The question is which pressure brings the lattice parameter c of Nb4AlC3 (P6_3/mmc) to 24.0163 Å, within 0.0200 Å. Runs with PBE in SIESTA are used to find it. The calculations are available only at the following settings: 0, 2, 4 and 8 GPa.

The initial setting is 0 GPa. It gives 24.3472 Å. The last result was too high. The correction follows from the fact that pressure usually shortens the lattice parameters. The next run was made at 2 GPa. This gave 24.2581 Å. A linear estimate from the last two results points to about 7.4 GPa. The run at 8 GPa, the closest available setting, gives 24.0143 Å. This value is within the tolerance. The search ends after three runs.